Search over share of Si replaced by Pb for a chosen density of SiGeSn2 (P3m1)

At what share of Si replaced by Pb does the density of SiGeSn2 (P3m1) come to 6.42 g/cm³ within 0.07 g/cm³? I determined this with PET-OMAD-S calculations in UPET 0.3.1. The available runs cover 0, 25, 50, 75 and 100 % and nothing in between.

I start at 75 % and get 6.19 g/cm³.

The result lies below the target. I do not yet know which way to go, so I try 25 %, which gives 5.50 g/cm³.

From a straight line through the last two runs I expect the target near 92 %, so I go to 100 %, the closest available. The result is 6.46 g/cm³.

This lies close enough to the target of 6.42 g/cm³, and I stopped after three runs.